## Searching over biaxial strain in the (0001) plane for a target volume per atom in Sn3Se5S (P3m1)

The aim here is to find the biaxial strain in the (0001) plane that gives Sn3Se5S (P3m1) a volume per atom of 25.337 Å³, within 0.030 Å³. I ran the calculations with PBE+D3(BJ) in VASP. The available settings are -2, -1, 0, +1 and +2 %. No runs are possible between or beyond these values.

My first run was at 0 %. It gave 25.065 Å³.

At this point the result was too low. It is known that stretching a crystal usually gives it more volume, and that told me which side to search on. The next setting was +1 %, with a result of 25.279 Å³.

The last step went the right way but not far enough, so I went on to +2 %. It gave 25.445 Å³.

This search ended without a match. +1 % and +2 % are next to each other among the available settings, and their results enclose 25.337 Å³, yet both fall outside the tolerance. I record +1 % as the closest, with 25.279 Å³. Interpolating linearly between them puts the target at about +1.3 %.